Aim: find the shear strain between [11-20] and [0001] at which GaN (wurtzite) has a band gap of 2.09 eV, within 0.01 eV. The runs use LDA in GPAW 26.7.0. The geometries used here come from an earlier relaxation with HSE06. We can run at 0, +1.5, +3 and +4.5 % and at no other settings.

At +3 % the calculation returns 2.01 eV. As the value is too low and a single run gives no direction, the next run is at +4.5 %. It comes out at 1.95 eV. A straight line through the last two runs reaches the target at about +1.0 %. The nearest setting available is +1.5 %, which gives 2.05 eV. By a linear estimate the target sits at about +0.3 %, so the next run is at the nearest available setting, 0 %. Result: 2.09 eV. Inside the tolerance, so no further runs are needed. Four runs in all.